The biaxial strain in the (010) plane at which NbWMo2Se8 (Pmm2) reaches a set density

This section looks for the biaxial strain in the (010) plane that gives NbWMo2Se8 (Pmm2) a density of 7.837 g/cm³, within 0.030 g/cm³. All runs use GFN1-xTB in tblite. Calculations are available only at -1.5, 0, +1.5 and +3 %.

A first calculation at 0 % yields 8.058 g/cm³. A result that is too high calls for a change of setting. The change is chosen because stretching a crystal usually lowers its density. +3 % is taken next. It yields 7.655 g/cm³.

A straight line through the last two runs reaches the target at about +1.6 %. The nearest available setting is +1.5 %. It gives 7.853 g/cm³. The result matches the target of 7.837 g/cm³ within the tolerance. No further run is needed.

Below, each run appears as one row. The rows follow the order in which the runs were made.

| strain (%) | density (g/cm³) |
|---|---|
| 0 | 8.058 |
| 3 | 7.655 |
| 1.5 | 7.853 |